### Finding the biaxial strain in the (0001) plane that gives Ag (hcp) the wanted Fermi velocity

For Ag (hcp), we search for the biaxial strain in the (0001) plane that gives a Fermi velocity of 13.174 ×10⁵ m/s within 0.010 ×10⁵ m/s, calculating each setting with AM05 in ABINIT. Keep in mind that the geometries come from a PBE relaxation carried out beforehand. Keep in mind that calculations are available only at -1.5, -0.75, 0, +0.75 and +1.5 %, so the answer has to be one of these settings.

The first run, at +1.5 %, gives 12.992 ×10⁵ m/s. A value that is too low at an extreme setting leaves only one direction open. Accordingly, +0.75 % was examined next, and it gave 13.019 ×10⁵ m/s. Not far enough yet. A run further along, at −0.75 %, yields 13.180 ×10⁵ m/s. This is within the tolerance, so the search stops here.